Question: at which strain along [010] under uniaxial stress does the transverse strain of VPt (Pmma) reach −0.231 %, within 0.040 %? Calculations with MACE-MPA-0 in MACE answer it. Runs are possible only at -1.6, -0.8, +0.8 and +1.6 %.

At +1.6 %, the first result is −0.409 %.

The value so far is too low. Since a crystal that is stretched in one direction usually shrinks across it, the next run uses +0.8 %. It gives −0.204 %.

That is within the tolerance. The search ends after two runs.

By interpolation between the runs, exactly −0.231 % would lie near +0.905 %.